Target shear modulus among crystals of 5 elements

Using PBEsol in VASP 6.6.1, I calculate the shear modulus of 9 crystals of 5 elements one at a time until one gives 33 GPa within 3 GPa.

For each candidate, the formation energy is available from earlier calculations:

```json
[
  {"candidate": "YScAlInO6", "structure": "R3", "formation energy (eV/atom)": -2.99},
  {"candidate": "ZnBeGaCuS4", "structure": "I-4", "formation energy (eV/atom)": -0.78},
  {"candidate": "Sr3Ga3SiGe2H3", "structure": "R3", "formation energy (eV/atom)": -0.51},
  {"candidate": "Sr2Ti2P2OF2", "structure": "I4/mmm", "formation energy (eV/atom)": -2.46},
  {"candidate": "Al4Ga2Sb3As2P", "structure": "Pm", "formation energy (eV/atom)": -0.22},
  {"candidate": "Na2HgSnSe3S", "structure": "Cm", "formation energy (eV/atom)": -0.60},
  {"candidate": "Al2GaBP2N2", "structure": "Pm", "formation energy (eV/atom)": -0.58},
  {"candidate": "YTaSiGeO8", "structure": "I-4", "formation energy (eV/atom)": -2.78},
  {"candidate": "Mg2Cd2Te2SeS", "structure": "Pmm2", "formation energy (eV/atom)": -0.75}
]
```

In earlier results for crystals of 5 elements, the shear modulus mostly falls as the formation energy rises, so a higher formation energy points to a lower shear modulus. I picked candidates on that basis.

Starting with Sr2Ti2P2OF2, I obtain a shear modulus of 48 GPa. Too high, so next comes ZnBeGaCuS4 with a higher formation energy of -0.78 eV/atom, giving 42 GPa. Since the value is above the target, I choose Sr3Ga3SiGe2H3, whose formation energy is higher at -0.51 eV/atom. Its result is 43 GPa. The result for Sr3Ga3SiGe2H3 moved away from the target, against the rule of thumb, so the formation energy is not all that counts. I continue the search. To bring the value down, I pick Al4Ga2Sb3As2P, with a higher formation energy (-0.22 eV/atom), and get 35 GPa. With this result, the search is complete. This is the crystal I was after.